A search was made among 11 crystals of space group R3m that contain sulfur for a minimum direct gap of 1.3 eV, within 0.1 eV, with each candidate calculated in turn using PBEsol in Quantum ESPRESSO 7.5. The candidates are listed below together with their mean atomic mass, which was known in advance.

| candidate | mean atomic mass (u) |
|---|---|
| Zn3Be2SeS4 | 42.1 |
| Cd2SnPb2S5 | 91.8 |
| MgCd3Se3S | 78.8 |
| MgZn2S3 | 41.9 |
| Cd4Se3S | 89.8 |
| Mg3PbS4 | 51.0 |
| Cd2Pb3SeS4 | 105.4 |
| MgZn3HgS5 | 58.1 |
| IrHS2 | 64.3 |
| Ge4SnTe2S3 | 76.1 |
| ZnS | 48.7 |

Earlier results for crystals of space group R3m that contain sulfur showed that those with a higher mean atomic mass mostly had a smaller minimum direct gap, and this guided the choice of candidates. The first calculation, for ZnS, yielded 2.1 eV. Being too high, the result led to the choice of IrHS2, a crystal with a higher mean atomic mass of 64.3 u, which yielded 1.4 eV. The crystal was therefore the one sought, and the search concluded.